Finding a wanted band gap among crystals of three elements

The search covers 9 crystals of three elements for a band gap of 2.47 eV, within 0.10 eV. Each candidate is run separately with r2SCAN+rVV10 in the unnamed plane-wave code. The mean atomic mass of each candidate is already known:

```json
[
  {"candidate": "BaAlGe", "structure": "P-6m2", "mean atomic mass (u)": 79.0},
  {"candidate": "CsSnBr3", "structure": "Pm-3m", "mean atomic mass (u)": 98.3},
  {"candidate": "Ga2GeO4", "structure": "P-42m", "mean atomic mass (u)": 39.4},
  {"candidate": "Al2SiO5", "structure": "Pnnm", "mean atomic mass (u)": 20.3},
  {"candidate": "Rb2TiCl6", "structure": "Fm-3m", "mean atomic mass (u)": 47.9},
  {"candidate": "SrSiH6", "structure": "R-3m", "mean atomic mass (u)": 15.2},
  {"candidate": "SrHfBr6", "structure": "Fm-3m", "mean atomic mass (u)": 93.2},
  {"candidate": "CdCO3", "structure": "R-3c", "mean atomic mass (u)": 34.5},
  {"candidate": "Ca2ZnN2", "structure": "I4/mmm", "mean atomic mass (u)": 34.7}
]
```

The choice is guided by earlier results for crystals of three elements: a higher mean atomic mass has mostly come with a smaller band gap.

First up is BaAlGe, at 0.00 eV.

Since the result falls short of the target, the next candidate is chosen with a lower mean atomic mass. This is Ca2ZnN2, with a mean atomic mass of 34.7 u, and its calculation yields 0.95 eV.

To go up, the next choice is SrSiH6, whose mean atomic mass of 15.2 u is lower. It gives 2.44 eV.

The result meets the target of 2.47 eV, which ends the search with this crystal.